At what pressure does the volume per atom of SrO (rock salt) come to 15.301 Å³, within 0.100 Å³? To answer this, we ran calculations with PBEsol in VASP at a sequence of settings. Our runs are restricted to 0, 4, 8, 12 and 16 GPa, which means any answer must come from among these points.

A first run at 0 GPa yielded 16.915 Å³. The value obtained so far was too high, and since pressure lowers the volume per atom, the search moved to 4 GPa, which gave 16.269 Å³. The direction was right but the step was too small, so the following run went further, to 8 GPa, where we found 15.736 Å³. Following a straight line through the previous two results, we expected to meet the target at about 11.3 GPa. The closest available setting, 12 GPa, gave 15.283 Å³. This lies within the tolerance, so the search ended here after four runs.